## Matching a target volume per atom within crystals that contain fluorine

The question is which of 16 crystals that contain fluorine has a volume per atom of 13.85 Å³, within 0.30 Å³. The volume per atom is calculated with PBE+U in VASP, one candidate at a time. The table lists the known mean atomic mass of each candidate.

```
candidate           mean atomic mass (u)
LiNiF3 (R-3)                       24.53
TlCoRhF6 (P4_2nm)                  53.36
VCoF5 (C2/c)                       29.27
VCuAgF6 (P4_2nm)                   37.37
RbMnFeF6 (C2/c)                    34.47
MnTlNiF6 (Imma)                    48.00
NaCoPtF6 (P4_2nm)                  43.44
SrEu3Br4F4 (P4mm)                  78.26
SrCaNiF6 (Aea2)                    33.38
FeAg5F8 (R-3m)                     53.37
Cs3Fe2F7 (I4/mmm)                  53.62
Na6Ti2VF18 (P-3m1)                 23.21
LiCrTl2F6 (Fm-3m)                  58.17
LiZnCoF6 (P4_2nm)                  27.25
Rb4Mn3CuF12 (Amm2)                 39.91
Mn3CuO2F6 (P2_1/c)                 31.20
```

Guide for the search: earlier results for crystals that contain fluorine. In these, the volume per atom is mostly larger where the mean atomic mass is higher. Run 1: FeAg5F8. Result: 17.31 Å³. Too high. The next pick is VCuAgF6, whose mean atomic mass is lower, at 37.37 u. It gives 13.71 Å³. This crystal matches the target of 13.85 Å³. The search is complete after two runs.